Sought is a crystal among 11 crystals that contain bismuth whose band gap is 2.69 eV (within 0.09 eV). Candidates are calculated one after the other with HSE06@PBE, using GPAW 26.7.0. All structures had been relaxed beforehand, with PBEsol.

The table below gives the known mean atomic mass of every candidate.

\begin{tabular}{lrr}
\hline
candidate & structure & mean atomic mass (u) \\
\hline
TaPb2BiO6 & C2/m & 90.0 \\
CdBiS2Cl & Pnma & 84.2 \\
YBiSbBrO4 & I4/mmm & 70.4 \\
NaLiBi2O6 & R32 & 54.4 \\
YCd2BiBr2O4 & Pm & 74.7 \\
Cs2AgBiI5Br & I4mm & 129.7 \\
LaAl2BiO6 & P-3m1 & 49.8 \\
Na2NbBiO6 & R-3 & 44.4 \\
Bi2Sb2Te3S3 & Cm & 114.0 \\
Ca4BiSbO & I4mm & 72.4 \\
BaNaBi & P-62m & 123.1 \\
\hline
\end{tabular}

Earlier results for crystals that contain bismuth show that those with a higher mean atomic mass mostly have a smaller band gap. This was used to guide the choice of candidates.

First, Ca4BiSbO is tried, giving 1.67 eV.

The result is below the target. Na2NbBiO6, whose mean atomic mass is lower (44.4 u), is calculated next, and 2.70 eV is obtained.

With 2.70 eV, Na2NbBiO6 lies within the tolerance, and the search ends after two runs.